Which of the crystals of two elements has the wanted mean nearest-neighbour distance

We look for a crystal among 14 crystals of two elements with a mean nearest-neighbour distance of 2.7368 Å, to within 0.0300 Å. Each candidate is calculated separately, using PBE in CP2K. The following table gives the known mean atomic mass of each candidate.

```
candidate,structure,mean atomic mass (u)
Hf5Nb,Cm,164
CrP,NiAs type,41
LiAu,NiAs type,102
ZrPd,CsCl type,99
CuRu,R-3m,82
ZrN,NiAs type,53
ZrZn3,Cu3Au type,72
CuIr,WC type,128
NiHg,CsCl type,130
Mg2Si,antifluorite,26
Au2P,cubic Laves,142
VSi,Cmmm,40
InBi,NiAs type,162
HfSi2,I4/mmm,78
```

For crystals of two elements, earlier results suggest that the mean nearest-neighbour distance is mostly larger when the mean atomic mass is higher. The choice of candidates follows this trend.

We start with ZrN, which gives 2.3074 Å. Too low, so we choose a higher mean atomic mass. The next candidate is NiHg (130 u), which gives 2.7376 Å. This is the crystal the search was looking for.